Calculations with PBEsol in GPAW were made to find at which pressure the band gap of YAlO3 (P3m1) would come to 3.22 eV, with a tolerance of 0.02 eV. Only the settings 0, 2, 4 and 6 GPa were open to calculation.

At 0 GPa, the first calculation yielded 2.86 eV.

The opening run sat at the limit of the available settings and fell short of the target. With every remaining setting lying on one side, 2 GPa followed and gave 3.00 eV.

A straight line through the two most recent runs met the target at roughly 5.1 GPa. Since 6 GPa was the nearest available setting, it was taken next. It gave 3.23 eV.

This result met the target of 3.22 eV within the tolerance, which ended the search after three runs.